Using SIESTA 5.4.2 with LDA, the minimum direct gap is calculated for one of 12 crystals that contain sulfur after another, until one comes within 0.09 eV of 2.64 eV. The structures used here come from an earlier relaxation with HSE06+D3.

For every candidate, the mean atomic mass is known in advance. Here it is:

```json
[
  {"candidate": "H4CSN2", "structure": "Pnma", "mean atomic mass (u)": 9.5},
  {"candidate": "SnS2", "structure": "P2_1/c", "mean atomic mass (u)": 60.9},
  {"candidate": "ZrHf4S10", "structure": "C2/m", "mean atomic mass (u)": 75.1},
  {"candidate": "HC5SIO", "structure": "P2_1/c", "mean atomic mass (u)": 26.2},
  {"candidate": "NbS3", "structure": "P-1", "mean atomic mass (u)": 47.3},
  {"candidate": "H5C5SN3", "structure": "P-1", "mean atomic mass (u)": 9.9},
  {"candidate": "SiS2", "structure": "P2_1/c", "mean atomic mass (u)": 30.7},
  {"candidate": "GeS2", "structure": "P2_1/c", "mean atomic mass (u)": 45.6},
  {"candidate": "H2C7S6", "structure": "P-1", "mean atomic mass (u)": 18.6},
  {"candidate": "H6C8S", "structure": "P2_1", "mean atomic mass (u)": 8.9},
  {"candidate": "H3C4S2NO", "structure": "P-1", "mean atomic mass (u)": 13.2},
  {"candidate": "H3C4S", "structure": "P2_1/c", "mean atomic mass (u)": 10.4}
]
```

Earlier results for crystals that contain sulfur show that those with a higher mean atomic mass mostly have a smaller minimum direct gap, which helps guide the choice.

1. The first candidate is HC5SIO, and its minimum direct gap comes out as 1.21 eV.
2. Since the result is below the target, a crystal with a lower mean atomic mass comes next. H6C8S, at 8.9 u, gives 2.67 eV.

That matches 2.64 eV within the tolerance, so this crystal is the one sought, found after two runs.